The share of Sb replaced by P at which the lattice parameter b of Al2SbAs (R3m) reaches 4.11 Å, within 0.01 Å, is sought by calculations with PBEsol in VASP. No settings other than 0, 33.3, 66.7 and 100 % can be used for runs.

The first run, at 100 %, gives 3.94 Å. The first run was made at one end of the available settings, and its value was too low. Only settings on one side remain, so 33.3 % was run next. It gave 4.11 Å. With this, 4.11 Å is reached within the tolerance, and no further setting is tried.